We want the band gap of B6PN5 (Cm) to come to 0.753 eV, within 0.060 eV, and ask which biaxial strain in the (001) plane achieves this. The answer comes from PBE calculations in GPAW. Only the settings -2.4, -1.2, 0, +1.2 and +2.4 % are open to calculation, and no values in between can be tried.

The first run, at +2.4 %, gives 1.914 eV. An extreme setting was used first, and it produced a value above what we want. The search can only go one way from there. The next run, with 0 %, gives 1.367 eV. By a straight-line estimate from the two latest runs, we need about -2.7 %. The closest setting is -2.4 %, which gives 0.768 eV. The search is finished, since this value is close enough to 0.753 eV. It took three runs.